Screening crystals of three elements for a target effective hole mass

We search 14 crystals of three elements for an effective hole mass of 0.88 mₑ, within 0.03 mₑ. One candidate is calculated at a time, with r2SCAN in VASP. The structures used here come from an earlier relaxation with PBE+D3(BJ).

Earlier calculations give the minimum direct gap of every candidate. The values are listed below.

```
candidate  structure  minimum direct gap (eV)
ScGaO3          P3m1                    2.249
Hf5Se4S6          Cm                    0.949
Zr2SeS3         P3m1                    1.334
TaPF8           Cmmm                    2.806
Mo2SeS3         P3m1                    1.431
MoTeSe        P6_3mc                    1.402
Mo4SeS7           Cm                    1.527
InAgI4          P2/m                    1.152
Hf3Se2S4          Cm                    1.085
HfTiI8            P2                    1.329
ZrPtS4          P2/m                    1.038
ZnSnO2          Imma                    2.119
B2PN            C2/m                    1.337
InSbSe3          R3m                    0.608
```

Among crystals of three elements, a larger minimum direct gap mostly goes with a larger effective hole mass. Earlier results show this, and the search uses it.

We start with B2PN. It gives 0.55 mₑ. This falls short. The next candidate, ZnSnO2, has a larger minimum direct gap of 2.119 eV. Its result is 0.89 mₑ. This crystal is the match. The search took two runs.